The strain along [110] under uniaxial stress at which Ga4SbAs3 (P-43m) attains a prescribed density

Calculations with PET-OMAD-S in UPET are used to find the strain along [110] under uniaxial stress at which the density of Ga4SbAs3 (P-43m) matches 5.30 g/cm³, with a tolerance of 0.01 g/cm³. Runs were possible at -3, -1.5, 0, +1.5 and +3 % only, and the discussion below is confined to these settings.

Beginning at +1.5 %, the first run returns 5.34 g/cm³. At +3 %, the calculation gives 5.31 g/cm³. This setting was selected because the preceding value was too high and because stretching a crystal usually lowers its density. The result agrees with the target of 5.30 g/cm³ to within the tolerance, so no further runs are required.